## The biaxial strain in the (001) plane required for a prescribed transverse speed of sound in MgZnTe2 (P-4m2)

For MgZnTe2 (P-4m2), I determine with PBEsol calculations in Quantum ESPRESSO 7.5 the biaxial strain in the (001) plane at which the transverse speed of sound comes to 1.769 km/s within 0.009 km/s. Only the settings -4.5, -3, -1.5 and 0 % could be computed, so the answer has to be chosen from among them.

I start at 0 % and obtain 1.852 km/s.

My first result, obtained at one limit of the settings, exceeded the target. With only one direction left to explore, I ran -3 % next and obtained 1.768 km/s. The result agrees with 1.769 km/s within the tolerance, which concluded the search. In total I made two runs.